For AlP (wurtzite), the pressure giving a density of 2.489 g/cm³ within 0.020 g/cm³ is located with rSCAN calculations in VASP. Runs exist for 0, 2, 4 and 8 GPa and for no other setting.

The calculation at 4 GPa comes first and gives 2.451 g/cm³. The current value is too low, and pressure raises the density. Accordingly, 8 GPa is tried next and yields 2.539 g/cm³. No setting meets the tolerance. The target 2.489 g/cm³ lies between the results for the neighbouring settings 4 GPa and 8 GPa, and neither is close enough. The closest is 4 GPa, with 2.451 g/cm³. Linear interpolation reaches the target at about 5.7 GPa.